How to search crystals of space group R3m for a target maximum zone-centre phonon frequency without LO shift

We have 10 crystals of space group R3m, and we want to find one with a maximum zone-centre phonon frequency without LO shift of 429.28 cm⁻¹, within 10.00 cm⁻¹. The maximum zone-centre phonon frequency without LO shift is calculated with PBEsol in the unnamed code, one candidate at a time.

The following table gives one value per candidate: its volume per atom, as found in earlier calculations.

| candidate | volume per atom (Å³) |
|---|---|
| GaIn4As5 | 27.10 |
| AgCSN | 21.68 |
| Al4SbAs2P | 23.68 |
| Al7Sb3As4 | 25.47 |
| ZnAlSeN | 15.46 |
| In2O3 | 13.42 |
| MgZnO2 | 11.83 |
| Ga4In3As7 | 25.02 |
| SiGe9 | 22.50 |
| SiGeSn2 | 27.80 |

Among crystals of space group R3m, a larger volume per atom mostly goes together with a lower maximum zone-centre phonon frequency without LO shift, as earlier results show. This gives us a useful hint for choosing the next candidate.

To begin, we calculate GaIn4As5 and obtain a maximum zone-centre phonon frequency without LO shift of 246.47 cm⁻¹. Too low. So the next pick has a smaller volume per atom. Ga4In3As7, with 25.02 Å³, gives 262.51 cm⁻¹. Too low, so next comes Al4SbAs2P with a smaller volume per atom of 23.68 Å³, giving 430.97 cm⁻¹. This matches the target of 429.28 cm⁻¹, so this crystal is the one we were looking for. The search took three runs.